The mean nearest-neighbour distance of ZrMoN2 (P-6m2) as the biaxial strain in the (0001) plane is varied

We sought the biaxial strain in the (0001) plane at which the mean nearest-neighbour distance of ZrMoN2 (P-6m2) reaches 2.204 Å, within 0.001 Å. The mean nearest-neighbour distance was calculated with PBEsol in Quantum ESPRESSO 7.5. Only 0, +0.5, +1 and +1.5 % are available as settings for the runs.

Starting at 0 %, we obtain 2.190 Å. The current result is too low. Because stretching a crystal usually moves its atoms apart, the search moved to +1 %, which gave 2.200 Å. From a straight line through the last two results, the target lies at about +1.40 %. At +1.5 %, the closest setting, the value is 2.204 Å. This lies within the tolerance, which ends the search after three runs.

The table summarizes the runs described above in chronological order.

| strain (%) | mean nearest-neighbour distance (Å) |
|---|---|
| 0 | 2.190 |
| 1 | 2.200 |
| 1.5 | 2.204 |